There are 14 crystals of space group C2/m. We need one with a band gap of 2.69 eV within 0.10 eV. Each candidate is run separately with HSE06@PBE in GPAW. Before these calculations, the structures were relaxed with PBEsol.

The mean atomic mass of each candidate is already known:

| candidate | mean atomic mass (u) |
|---|---|
| K2LaYTe4 | 102 |
| Ca3Nb4Pb3S16 | 63 |
| Si3Ge2SnN8 | 33 |
| Hf2In2O7 | 64 |
| Tl2TeO3 | 97 |
| NbGaO4 | 38 |
| Zn2GeSnO6 | 42 |
| GeSnO4 | 43 |
| Mg4ZnO5 | 24 |
| BaMg2BiAs | 94 |
| SiGe4SnN8 | 39 |
| TaPb2BiO6 | 90 |
| ZrGeO4 | 38 |
| CaCdF4 | 38 |

The choice follows a trend seen in earlier results. For crystals of space group C2/m, those with a higher mean atomic mass mostly have a smaller band gap.

First candidate: Hf2In2O7. Its band gap is 4.25 eV. Too high. We choose BaMg2BiAs, with a higher mean atomic mass of 94 u. It gives 1.24 eV. Below target. Next candidate: TaPb2BiO6, whose mean atomic mass is lower at 90 u. Result: 2.66 eV. That matches the target of 2.69 eV. This is the crystal sought.